# Identification of a crystal with a specified longitudinal speed of sound among crystals that contain bismuth

One of 13 crystals that contain bismuth with a longitudinal speed of sound of 3.66 km/s, within a tolerance of 0.09 km/s, is sought. The candidates are calculated in turn with PET-OMat-S, using UPET 0.3.1.

The candidates are listed below together with their mean atomic mass, which is already known.

```
candidate                  mean atomic mass (u)
Ru4BiP (P4mm)                            107.37
NiCuSnBi (Pmm2)                          112.48
K3TaBi2O9 (P4/mmm)                        57.35
CdBi2O6 (P-31m)                           69.60
TaPb2BiO6 (C2/m)                          90.03
TiBiO3 (cubic perovskite)                 60.97
LuFeBi2O6 (R3)                            74.48
Pt2Bi3 (P6_3/mmc)                        203.42
K3Bi2SbO9 (P4/mmm)                        53.40
CsBiO3 (cubic perovskite)                 77.98
Sc2TiBiO6 (R3)                            44.28
ScAl2BiO6 (R3)                            40.39
NbSiBi (P4/nmm)                          109.99
```

Earlier results for crystals that contain bismuth show that those with a higher mean atomic mass mostly have a lower longitudinal speed of sound. This is used to guide the choice of candidates.

A value of 5.51 km/s results for K3Bi2SbO9, the first candidate.

Since the value exceeds the target, a candidate with a higher mean atomic mass is chosen, namely NiCuSnBi (112.48 u). The calculation yields 3.62 km/s.

This crystal meets the target of 3.66 km/s within the tolerance and is thus the one that was sought. The search required two runs.